### The lattice parameter b of Ga3AlN4 (Pm) as the share of N replaced by As is varied

Using PBEsol in VASP 6.6.1, we searched for the share of N replaced by As at which Ga3AlN4 (Pm) has a lattice parameter b of 3.7761 Å, within 0.0400 Å. Only 0, 25, 50, 75 and 100 % are available as settings for the runs.

Starting at 50 %, we obtain 3.5773 Å.

Too low. The next run, at 0 %, shows which way to go: it gives 3.1640 Å.

A straight line through the last two runs points to about 74 %. The run at 75 %, the nearest setting, gives 3.7901 Å.

This is within the tolerance, and the search ends.